At which biaxial strain in the (001) plane does the mean nearest-neighbour distance of CdAs2 (I4_122) come to 2.527 Å, within 0.001 Å? This is found out here by a series of calculations with PET-MAD-S 1.6, carried out in UPET 0.3.1. Calculations can be run only at the following settings: -3, -2, -1 and 0 %.

The first run is made at 0 %, and a value of 2.534 Å is obtained.

A value that is too high has been obtained. As stretching a crystal usually moves its atoms apart, the next run is made at -1 %. This run yields 2.530 Å.

A linear estimate from the last two runs puts the target at about -1.7 %. Since the nearest setting that can be used is -2 %, the next run is made there. It gives 2.527 Å.

The difference from the target, 2.527 Å, is now within the tolerance, so the search can be ended.

A complete list of the runs, in the order in which they were made, is given below.

```
strain (%),mean nearest-neighbour distance (Å)
0,2.534
-1,2.530
-2,2.527
```